## The mean nearest-neighbour distance of LiMgIn2 (F-43m) versus the pressure, and where it meets the target

The question is at which pressure the mean nearest-neighbour distance of LiMgIn2 (F-43m) reaches 3.02 Å, within 0.01 Å. I answered it with calculations using PBEsol in VASP 6.6.1. The available runs are at 0, 1.5, 3 and 6 GPa, and computing at any other setting was not possible.

At 0 GPa, the first calculation comes out at 3.05 Å.

So far the result is too high, and pressure usually brings the atoms closer together. That points to 3 GPa, and running it gave 2.98 Å.

Linearly, the last two runs point to about 1.3 GPa. I used 1.5 GPa, the nearest setting, and got 3.02 Å.

Close enough: the result is within tolerance, and three runs were needed in total.